## Tuning the volume per atom of PdPtGe (Pm) through the share of Pt replaced by Ir

The target is a volume per atom of 15.417 Å³ for PdPtGe (Pm). A deviation of up to 0.020 Å³ is acceptable. We change the share of Pt replaced by Ir and calculate with PET-OMat-S in UPET. Keep in mind that only a few settings are available. They are 0, 33.3, 66.7 and 100 %.

The first run is at 0 %. It gives 15.714 Å³. The first run sat at one end of the range of settings, and its result came out too high. That leaves settings on one side only. The next run, at 33.3 %, gives 15.617 Å³. We moved in the right direction, but not far enough. The next run is further on, at 66.7 %. It gives 15.479 Å³.

The direction was correct, but the step was too small. So we try 100 %. The result is 15.412 Å³. This result is within the tolerance. No more runs are needed. For a finer answer, interpolate between the runs. This gives about 97.5 % for exactly 15.417 Å³.

For reference, the following table collects all the runs in the order we made them.

| share replaced (%) | volume per atom (Å³) |
|---|---|
| 0 | 15.714 |
| 33.3 | 15.617 |
| 66.7 | 15.479 |
| 100 | 15.412 |